We want the maximum zone-centre phonon frequency without LO shift of TiO2 (P4_2/mnm) at 800 cm⁻¹, within 1 cm⁻¹. Calculations with PBEsol in VASP 6.6.1 tell us which strain along [100] under uniaxial stress achieves this. Runs are available at -2, -1, 0, +1 and +2 % and at no other setting, so the answer must be one of these.

Our first setting is +1 %. It gives 790 cm⁻¹. The result is below the target. To find the direction, we run at +2 % as well, and obtain 787 cm⁻¹. A straight line through the last two runs reaches the target at about −2.3 %. The nearest available setting is −2 %, which gives 800 cm⁻¹. With this value inside the tolerance, the search is complete after three runs.